This entry searches 11 crystals of space group Imm2 for one with a minimum direct gap of 0.91 eV, allowing 0.06 eV. I calculate candidates in turn with rSCAN, using VASP. The structures used here come from earlier relaxations with r2SCAN.

For all candidates the mean atomic mass is known in advance:

```
candidate	mean atomic mass (u)
Al3Sb2As	67
Ga2BAs2P	55
YScAlN3	34
Ga3SbAsP	73
GaB2N3	22
YScBN3	31
YScInN3	48
Zr2Pb4Sb2O13	70
Al2GaSb2As	74
YScGaN3	41
Ga5As3P2	64
```

The choice is guided by earlier results for crystals of space group Imm2. In these, crystals with a higher mean atomic mass mostly have a smaller minimum direct gap.

I start with Al3Sb2As, which gives 1.42 eV. Too high, so I pick Al2GaSb2As, whose mean atomic mass is higher at 74 u. Its result is 0.89 eV. Al2GaSb2As gives 0.89 eV and so meets the target of 0.91 eV. The search used two runs.